To find which of 10 films that contain caesium came to an ionisation energy of 3.8 eV, within 0.1 eV, candidates were calculated singly in GPAW 26.7.0 with PBEsol.

The band gap of each candidate, known from earlier calculations, was as follows.

| candidate | crystal structure | film | band gap (eV) |
|---|---|---|---|
| Cs2SnCl6(110) | Fm-3m | 3.7 Å | 3.1 |
| Cs2SiF6(110) | Fm-3m | 12.5 Å | 6.6 |
| Cs2TeI6(111) | Fm-3m | 13.4 Å | 1.3 |
| CsKMnH6(110) | F-43m | 9.0 Å | 1.7 |
| Cs3Rb3IBr2Cl3(010) | Cmm2 | 8.7 Å | 3.9 |
| Cs2TeCl6(111) | Fm-3m | 18.1 Å | 2.6 |
| Cs2NiO2(110) | I4/mmm | 9.2 Å | 1.0 |
| Cs2InAgF6(110) | Fm-3m | 6.4 Å | 2.5 |
| CsPbBr3(010) | Pnma | 6.8 Å | 3.4 |
| Cs2TiCl6(111) | Fm-3m | 11.8 Å | 2.3 |

Among films that contain caesium, a larger band gap had mostly gone with a higher ionisation energy in earlier results. The choice was guided by this.

For the first candidate, Cs2TeCl6(111), the result was 6.0 eV.

Since the value exceeded the target, the next candidate was Cs2NiO2(110), with a smaller band gap of 1.0 eV. Its result was 3.7 eV.

The crystal therefore met the requirement, and the search stopped here.